## Tuning the density of TaNbCN (P3m1) by biaxial strain in the (0001) plane

We determine the biaxial strain in the (0001) plane at which the density of TaNbCN (P3m1) reaches 11.311 g/cm³, within 0.010 g/cm³, using PBE calculations in GPAW. Calculations are available only at -0.5, 0, +0.5 and +1 %.

A first run at 0 % returns 11.388 g/cm³. The value so far is too high. Since stretching a crystal usually lowers its density, the next run used +0.5 %, which gave 11.306 g/cm³.

This result lies within the tolerance, which ends the search after two runs. Exactly 11.311 g/cm³ would follow at about +0.470 %, by interpolation between the runs.